Task: find which of 13 films that contain phosphorus has an ionisation energy of 6.773 eV within 0.070 eV, calculating the ionisation energy with PBE0@PBE in GPAW for one candidate at a time. Each structure was first relaxed with PBEsol. Earlier calculations give the band gap of each candidate:

\begin{tabular}{lrrr}
\hline
candidate & crystal structure & film & band gap (eV) \\
\hline
ZnSnP2(110) & I-42d & 8.0 Å & 1.99 \\
InP(110) & zinc blende & 18.7 Å & 2.23 \\
Al2AsP(11-20) & R3m & 9.9 Å & 2.12 \\
AlIn4As3P2(100) & C2 & 18.7 Å & 2.11 \\
Al4AsP3(010) & Cm & 3.9 Å & 3.58 \\
GaInP2(110) & Pmn2\_1 & 7.1 Å & 2.16 \\
SrLi4P2(10-10) & R-3m & 6.1 Å & 1.35 \\
AlGaIn2As3P(010) & Cm & 4.1 Å & 3.01 \\
YPO4(100) & – & 10 Å, O at the surface & 7.56 \\
GaIn2As2P(010) & Cm & 4.2 Å & 2.97 \\
Al2GaP2N(100) & Imm2 & 9.0 Å & 2.34 \\
AlGaInSb2P(110) & C222\_1 & 5.7 Å & 1.83 \\
Hg2P3Cl(001) & C2/c & 11.2 Å & 1.12 \\
\hline
\end{tabular}

Earlier results for films that contain phosphorus show that those with a larger band gap mostly have a higher ionisation energy. This guides the choice.

For Al2AsP(11-20), tried first, the ionisation energy comes out at 6.277 eV. Too low. Next is GaIn2As2P(010), whose band gap is larger (2.97 eV). Result: 5.970 eV. The rule of thumb fails for GaIn2As2P(010): its result is further from the target. Band gap does not settle it, so the search continues. Since the value is too low, I pick Al4AsP3(010), whose band gap is larger at 3.58 eV. Result: 6.758 eV. This crystal is therefore the answer, found after three runs.